# Search over strain along [1-100] under uniaxial stress for a target mean nearest-neighbour distance in Sn4Se3S5 (R3m)

Calculations with r2SCAN in VASP are used to find the strain along [1-100] under uniaxial stress at which the mean nearest-neighbour distance of Sn4Se3S5 (R3m) equals 2.597 Å to within 0.001 Å. The available settings are limited to -2.25, -1.5, -0.75 and 0 %, and no runs are possible in between.

At 0 %, the first calculation yields 2.614 Å. The result so far is too high, and stretching a crystal usually moves its atoms apart. On that basis the search continues with -1.5 %, which returns 2.603 Å. By a linear estimate the target lies at about -2.32 %. The nearest setting, -2.25 %, is run next and gives 2.597 Å. The search ends here, since the result is close enough to the target. Total: three runs.